Which of 11 crystals of space group P3m1 has a net spin moment per atom of 1.13 μB, within 0.06 μB? The net spin moment per atom is calculated for one candidate at a time. The calculations use PBE in SIESTA 5.4.2. A separate method was used for the structures. They were relaxed with PBEsol first.

For each candidate, the density of states near the Fermi level has already been calculated. The values are collected below.

```
candidate  DOS within 0.2 eV of the Fermi level (states/eV per atom)
FeNiSbCl                                                        0.71
Co4NiRh                                                         1.19
Co5Ni4Pd                                                        1.00
AlCoRh                                                          0.90
FeNiSbI                                                         1.05
CoNi2Cu                                                         1.12
VFe2N3                                                          0.66
TiVCN                                                           0.76
Fe3CoNi2                                                        0.81
Fe3CoPt2                                                        1.09
Co2NiIr                                                         1.26
```

For crystals of space group P3m1, earlier results link two properties. When the density of states near the Fermi level is higher, the net spin moment per atom is mostly larger. The search follows this trend.

VFe2N3 is calculated first. The result is 0.13 μB.

The value is too low. The next crystal, Co5Ni4Pd, has a higher density of states near the Fermi level: 1.00 states/eV per atom. It gives 1.16 μB.

This crystal meets the target of 1.13 μB. The search is complete.